Matching a wanted transverse speed of sound within crystals of space group P-43m that contain germanium

Among 10 crystals of space group P-43m that contain germanium, find one with a transverse speed of sound of 2.8 km/s (tolerance 0.1 km/s). Calculations: PET-MAD-S 1.6 in UPET 0.3.1, one candidate per run.

Earlier calculations give the mean nearest-neighbour distance of each candidate:

| candidate | mean nearest-neighbour distance (Å) |
|---|---|
| Ge5C3 | 2.0821 |
| Ti4PdPt3Ge4 | 2.5661 |
| Zr4PdPt3Ge4 | 2.6691 |
| Si3Ge5 | 2.4125 |
| Hf4PdPt3Ge4 | 2.6420 |
| SiGe7 | 2.4297 |
| Si7Ge | 2.3642 |
| GeSn4C3 | 2.2792 |
| Si4Ge3C | 2.1369 |
| Si4GeC3 | 1.9876 |

Earlier results for crystals of space group P-43m that contain germanium show that a larger mean nearest-neighbour distance mostly goes with a lower transverse speed of sound, which guides the choice here.

First up: Si4Ge3C, giving 4.1 km/s. Too high. A larger mean nearest-neighbour distance should help, so Si3Ge5 (2.4125 Å) comes next and yields 3.2 km/s. Joining the last two results by a straight line, the target falls at a mean nearest-neighbour distance of about 2.5350 Å. Next is Ti4PdPt3Ge4, at 2.5661 Å: 2.6 km/s. As the value fell short of the target, SiGe7, whose mean nearest-neighbour distance is smaller at 2.4297 Å, was calculated next and gave 2.8 km/s. It matches 2.8 km/s, which ends the search after four runs.